# Finding the right biaxial strain in the (110) plane for a chosen in-plane stress in CdTe (rock salt)

For CdTe (rock salt), the aim is an in-plane stress of 0.49 GPa, within 0.10 GPa. The question is what biaxial strain in the (110) plane gets there, and MACE-MPA-0 calculations in MACE 0.3.16 answer it. The search is confined to -1.5, -0.75, +0.75 and +1.5 %, as these are the only settings at which runs can be made.

A first calculation is made at +1.5 %. It returns 1.00 GPa.

It is well established that more stretching needs more tensile stress. Given that the current value is too high, +0.75 % is the natural next choice, and it yields 0.52 GPa. Close enough: the search is complete.